The task is to find which of 16 crystals of three elements has a mean nearest-neighbour distance of 1.6918 Å, to within 0.0400 Å. The mean nearest-neighbour distance is calculated for one candidate at a time with r2SCAN in the unnamed code. Each candidate's mean atomic mass is known in advance, as shown here.

| candidate | structure | mean atomic mass (u) |
|---|---|---|
| ScGa5N6 | R3 | 39.80 |
| TiTa3N4 | P-6m2 | 80.84 |
| TiSiGe | Fdd2 | 49.53 |
| Hf2In3Au3 | P-4m2 | 161.54 |
| InB2N3 | Cmc2_1 | 29.74 |
| ScGaO3 | R-3 | 32.54 |
| Li9BiSb2 | Immm | 42.91 |
| LaScO3 | R-3c | 46.37 |
| LaLuO3 | R-3c | 72.38 |
| TiPtGe | half-Heusler | 105.19 |
| ZrFe6Ge4 | R-3m | 65.16 |
| ZrTiSe4 | P-4m2 | 75.83 |
| PdIrSi | P-62m | 108.91 |
| La2NiSe4 | I4/mmm | 93.20 |
| Nb2CuRu | Cmmm | 87.61 |
| TaWSe8 | P422 | 99.66 |

Among crystals of three elements, a higher mean atomic mass has generally gone with a larger mean nearest-neighbour distance in earlier results, and the search is steered accordingly.

We began with TiTa3N4, which gives 2.1951 Å.

Being too high, this points towards a lower mean atomic mass. The candidate ScGaO3, with a mean atomic mass of 32.54 u, gives 1.9660 Å.

Since the value is too high, the search moves to a lower mean atomic mass and takes InB2N3 (29.74 u), which yields 1.6659 Å.

That matches the target of 1.6918 Å, so this is the crystal being looked for.